## TiSn3Te4S4 (C2/m): setting the volume per atom by share of Te replaced by Se

The aim is to find the share of Te replaced by Se at which the volume per atom of TiSn3Te4S4 (C2/m) reaches 26.6 Å³, to within 0.2 Å³. Calculations with PET-OMAD-S in UPET 0.3.1 are used for this. Runs can be performed only at 0, 25, 50, 75 and 100 %.

Starting at 100 % gives 23.7 Å³. The search began at one end of the range, where the value came out too low. Moving to the only side left, 50 % gives 25.1 Å³. The direction is right, the step too small. A run further on, at 0 %, yields 26.7 Å³. The result is close enough to the target, and no further runs are needed.

The table below gives every run, in chronological order.

| share replaced (%) | volume per atom (Å³) |
|---|---|
| 100 | 23.7 |
| 50 | 25.1 |
| 0 | 26.7 |